### Matching a target Debye temperature within crystals that contain aluminium

The search covers 8 crystals that contain aluminium. The goal is a Debye temperature of 378 K within 10 K, calculated for each candidate in turn with r2SCAN in VASP 6.6.1. Previous calculations supply the volume per atom of all candidates, listed below.

| candidate | volume per atom (Å³) |
|---|---|
| AlGa2Sb3 (P3m1) | 29.118 |
| AlSbO4 (I-4) | 19.055 |
| Al4SbAs2P (P3m1) | 23.793 |
| Al2Ga2Sb2AsP (Pm) | 25.273 |
| AlSb (zinc blende) | 29.557 |
| Al3GaSb3As (R3m) | 27.659 |
| Al4RhRu3 (Im-3m) | 13.268 |
| ScAl2 (cubic Laves) | 17.968 |

Past results for crystals that contain aluminium guide the search. In these crystals a larger volume per atom mostly means a lower Debye temperature. The search begins with AlGa2Sb3. The calculation yields a Debye temperature of 276 K. That is too low, so the next candidate has a smaller volume per atom: Al4SbAs2P, with 23.793 Å³. It gives 389 K. Joining the last two results by a straight line, you expect the target at a volume per atom of about 24.311 Å³. You pick Al2Ga2Sb2AsP, at 25.273 Å³, and get 335 K. The search ends here without a match. The results so far and the rule that guides the search place the volume per atom of the wanted crystal between 23.793 Å³ and 25.273 Å³, but none of the untried candidates lies in that range. The closest result is that of Al4SbAs2P, at 389 K.